A search for a set formation energy across crystals of space group C2/m

The task is to find which of 10 crystals of space group C2/m has a formation energy of -0.5111 eV/atom, within 0.0600 eV/atom. We calculate the formation energy one candidate at a time with MACE-MPA-0+D3(BJ) in MACE. The table below lists the volume per atom of each candidate from earlier calculations.

| candidate | volume per atom (Å³) |
|---|---|
| Na3GaO3 | 13.544 |
| Rb3GaO3 | 20.077 |
| Sc5InN6 | 11.383 |
| Bi4Te4SeS | 31.503 |
| Cs3GaO3 | 23.499 |
| Ge3SnO8 | 10.227 |
| K3GaO3 | 17.794 |
| ScInCu2O4 | 13.412 |
| Bi4AsTe4Cl | 31.663 |
| PtSn2S6 | 21.045 |

For crystals of space group C2/m, earlier results link a larger volume per atom to a higher formation energy in most cases, and the search follows this trend.

The first candidate is Sc5InN6, with a formation energy of -1.7482 eV/atom.

The result falls short of the target. We move to a larger volume per atom and take PtSn2S6 (21.045 Å³), which yields -0.5241 eV/atom.

This crystal meets the target of -0.5111 eV/atom, so the search ends after two runs.